Target: an in-plane stress of -6.2 GPa for ScInO3 (R3c), within 0.6 GPa, reached by adjusting the biaxial strain in the (0001) plane. Each run is a PET-OMAD-S calculation in UPET. The available settings are limited to -2, -1, +1 and +2 %.

First, -1 % is tried, giving -3.1 GPa.

So far the result is too high. It is known that more stretching needs more tensile stress. The next setting was therefore -2 %, which gave -6.2 GPa. This is within the tolerance of the target, and the search ends.